So for CuPt (R-3m), we're looking for the pressure where the lattice parameter c comes out at 12.7083 Å, within 0.0060 Å. The runs are PBEsol, done in VASP. We can't pick any setting we like. We can run at 0, 1.5, 3 and 6 GPa, and only there.

We start at 0 GPa. That gives 12.7738 Å.

The last value was too high. We know pressure usually shortens the lattice parameters. That tells us the side to search. 1.5 GPa is next, and it gives 12.7422 Å.

The straight line through the last two results reaches the target near 3.1 GPa. So next is 3 GPa, the closest we have. That gives 12.7115 Å.

That is within the tolerance. We stop here.

Here are all the runs, in the order we made them.

| pressure (GPa) | c (Å) |
|---|---|
| 0 | 12.7738 |
| 1.5 | 12.7422 |
| 3 | 12.7115 |